**Screening crystals of four elements for a target minimum direct gap**

This search looks for a crystal with a minimum direct gap of 1.914 eV, within 0.090 eV, among 10 crystals of four elements. Each candidate is calculated separately with MS2 as implemented in GPAW. Structural relaxation preceded the calculations and was carried out with LDA. The candidates and their known mean atomic mass are listed below.

```json
[
  {"candidate": "GaInSbAs (P3m1)", "mean atomic mass (u)": 95.3},
  {"candidate": "Al2GaInSe6 (Cm)", "mean atomic mass (u)": 71.2},
  {"candidate": "YScInN3 (Imm2)", "mean atomic mass (u)": 48.5},
  {"candidate": "Cs2SnPbI6 (Pmc2_1)", "mean atomic mass (u)": 135.3},
  {"candidate": "NaNbSeS (P-6m2)", "mean atomic mass (u)": 56.7},
  {"candidate": "GaCuTeSe (I2_12_12_1)", "mean atomic mass (u)": 85.0},
  {"candidate": "GaInAsP (P3m1)", "mean atomic mass (u)": 72.6},
  {"candidate": "KLaTi2O6 (P4/mmm)", "mean atomic mass (u)": 37.0},
  {"candidate": "Lu2ScGaSe6 (P-6m2)", "mean atomic mass (u)": 93.8},
  {"candidate": "Al2GaInS6 (Cm)", "mean atomic mass (u)": 43.1}
]
```

Earlier results for crystals of four elements show that those with a higher mean atomic mass mostly have a smaller minimum direct gap. This guides the choice of candidates.

The first calculation, for Al2GaInS6, gives 2.805 eV. The result is too high. The next candidate therefore has a higher mean atomic mass: Al2GaInSe6, at 71.2 u, which gives 1.846 eV. The value is within the tolerance of the target, so this is the crystal that was looked for, and two runs were needed.